Search for the biaxial strain in the (100) plane that brings the mean nearest-neighbour distance of B2AsN (P-4m2) to 1.760 Å, within 0.001 Å. The values are calculated with PBE+D3(BJ) in VASP 6.6.1. Runs can be made only at -1, 0, +1 and +2 %. Settings in between cannot be run.

The first run is at 0 %. It gives 1.773 Å.

Because stretching a crystal usually moves its atoms apart and the current value is too high, the next setting to try is -1 %. This yields 1.760 Å. The tolerance is met. The search stops here.